Using LAMMPS 22 Jul 2025 with MEAM, we determined which strain along [110] under uniaxial stress brings the mean nearest-neighbour distance of Ni3Pd (P4/mmm) to 2.513 Å, allowing a deviation of 0.002 Å. Runs are available at -3.6, -2.4, -1.2 and 0 % and at no other settings.

At 0 %, the calculated value is 2.527 Å. Because stretching a crystal usually moves its atoms apart, a result that is too high points towards −2.4 %. The calculation at that setting gives 2.507 Å. A linear estimate based on the last two points places the target near −1.7 %. We therefore ran at −1.2 %, the closest setting available, and obtained 2.517 Å. Settings −2.4 % and −1.2 % are adjacent among those available, and the target of 2.513 Å lies between their results, yet neither result falls within the tolerance. The closer of the two is −1.2 %, with 2.517 Å. A linear interpolation between the two results reaches the target at about −1.7 %.